Finding the biaxial strain in the (001) plane that gives ScZn2CuSe4 (I-42m) a chosen density

This record follows a search for the biaxial strain in the (001) plane that brings the density of ScZn2CuSe4 (I-42m) to 4.97 g/cm³, within 0.01 g/cm³. All runs used optB86b-vdW in VASP. Keep in mind that runs exist for -3, -2, -1 and 0 % only.

The search begins with a run at 0 %. The result is 4.86 g/cm³. We know that stretching a crystal usually lowers its density. With the value too low, the next run uses -1 % and gives 4.90 g/cm³. From a linear estimate based on the last two runs, the target should lie at about -2.7 %. Running at -3 %, the closest available setting, gives 4.97 g/cm³. The result lies within the tolerance, and no further runs are needed.